**Finding a set density of states near the Fermi level among films that contain tantalum**

This entry searches 17 films that contain tantalum for one with a density of states near the Fermi level of 0.32 states/eV per atom, within 0.03 states/eV per atom. Candidates are calculated one by one with PBE in CP2K 2026.2. From earlier calculations, the candidates have the following values of mean nearest-neighbour distance.

```
candidate,crystal structure,film,mean nearest-neighbour distance (Å)
TaWN2(010),Pmc2_1,11.7 Å,2.158
Ta3W3S2O10(100),–,"10 Å, S at the surface",2.045
TaNb2Mo2(100),–,"13 Å, Ta at the surface",2.711
TaSi2(0001),–,"9 Å, Si at the surface",2.596
TaNb2W3(100),–,"10 Å, Ta at the surface",2.709
TaW(100),Cmmm,12.8 Å,2.724
HfTaO4(11-20),R-3m,7.1 Å,2.005
TaAlSi(0001),–,"9 Å, Al at the surface",2.610
TaNbAsP(010),Imm2,10.2 Å,2.537
HfTa2C3(10-10),P-3m1,8.3 Å,2.081
Hf3Ta2W5C5(11-20),–,"8 Å, Ta at the surface",2.111
TiTa2C3(001),Immm,9.4 Å,2.155
Ta3In(001),–,"13 Å, In at the surface",2.857
TaGe2(0001),P6_222,9.0 Å,2.611
TaSiGe(0001),P3_212,4.4 Å,2.547
TaNbN(100),P4/nmm,7.8 Å,2.132
Ta2WPN2(10-10),–,"9 Å, P at the surface",2.135
```

Earlier results for films that contain tantalum show that a larger mean nearest-neighbour distance mostly goes with a higher density of states near the Fermi level. This guides the choice.

The search starts with Ta3In(001). The result is 0.76 states/eV per atom. Above the target. A smaller mean nearest-neighbour distance is needed, so TaWN2(010) comes next, with 2.158 Å. Its result is 0.36 states/eV per atom. Linear estimate: a mean nearest-neighbour distance of about 2.088 Å. Nearest remaining candidate: HfTa2C3(10-10), with 2.081 Å. Result: 0.33 states/eV per atom. That matches 0.32 states/eV per atom. Search done after three runs.